Which of 11 sheets that contain selenium has an electron affinity of 4.0 eV, within 0.1 eV? We calculate the electron affinity one candidate at a time with PBEsol+D3(BJ) in GPAW 26.7.0. The crystal structures had been relaxed with PBE+D3(BJ) before these calculations. For each candidate, the band gap from earlier calculations is listed here.

| candidate | form | band gap (eV) |
|---|---|---|
| BiSb3Te5Se | single layer | 0.7 |
| GeSnSe4 | single layer | 0.2 |
| Sb2Se3 | 2 layers | 0.2 |
| Sb2Te2Se | 3 layers | 0.2 |
| Bi2TeSe2 | 3 layers | 0.6 |
| Sb4Se3S3 | 2 layers | 0.3 |
| InSe | parallel, Se over Se | 1.2 |
| GaSe | single layer | 2.0 |
| Bi2Sb4Te6Se3 | 2 layers | 0.5 |
| Ga4TeSe3 | 2 layers | 1.2 |
| Ga2SeS | 2 layers | 1.7 |

Among sheets that contain selenium, a larger band gap has mostly gone with a smaller electron affinity in earlier results, and this guides which candidate we try.

1. For Sb2Te2Se, the first crystal calculated, the electron affinity is 4.5 eV.
2. The last value is too high. A larger band gap points to Bi2TeSe2, at 0.6 eV, which gives 4.7 eV.
3. With Bi2TeSe2, the value moved the wrong way despite the guide, which shows that the band gap does not decide everything. We carry on. Since the result exceeds the target, the next candidate should have a larger band gap. InSe is chosen (1.2 eV), and 4.4 eV is obtained.
4. Following a straight line through the last two points, we look for a band gap near 2.0 eV. That leads to GaSe (2.0 eV), with a result of 3.6 eV.
5. From the last two results, a linear estimate places the target at a band gap of about 1.6 eV. Among the candidates left, Ga2SeS with 1.7 eV is nearest. It gives 4.0 eV.

The value is within the tolerance, so the search ends with this crystal after five runs.